For GeSn (wurtzite), we seek the biaxial strain in the (11-20) plane at which the volume per atom equals 29.323 Å³ within 0.080 Å³, using PBE calculations in GPAW 26.7.0. For reference, the available settings are -1.2, 0, +1.2 and +2.4 %, and no others.

At +1.2 %, the first calculation yields 30.344 Å³. A value that is too high calls for a change of setting, and stretching a crystal usually gives it more volume. The next choice is 0 %, with a result of 29.823 Å³.

From the last two runs, a linear estimate gives roughly -1.2 %. The next run is at -1.2 %, the nearest available setting, with a result of 29.318 Å³. This lies within the tolerance, so the search ends after three runs.